The task: find, among 8 films with (110) faces, a crystal whose ionisation energy equals 4.773 eV to within 0.100 eV. PBE calculations in Quantum ESPRESSO 7.5 handle one candidate at a time. We start from the band gap of the candidates, which earlier calculations provide and the following table shows.

```
candidate     crystal structure              film  band gap (eV)
Ca4ZnO5(110)               I4/m            21.1 Å           2.27
LaH3(110)                 Fm-3m            11.8 Å           0.84
CdF2(110)              fluorite             9.7 Å           2.68
TiSiO4(110)              I4_1md             4.4 Å           3.36
PbS(110)              rock salt             8.5 Å           1.39
SiGeSn2(110)               C2/m  12.2 Å, H-capped           0.77
GaCuSe2(110)              I-42d             8.1 Å           0.99
LaOF(110)          half-Heusler             4.1 Å           3.99
```

To choose candidates, we use a trend from earlier results: among films with (110) faces, a larger band gap mostly comes with a higher ionisation energy.

GaCuSe2(110) comes first. Its ionisation energy is 5.120 eV.

Since the value is too high, we choose SiGeSn2(110), with a smaller band gap of 0.77 eV, and obtain 4.755 eV.

With this the target 4.773 eV is reached, and this crystal is our answer. The search uses two runs.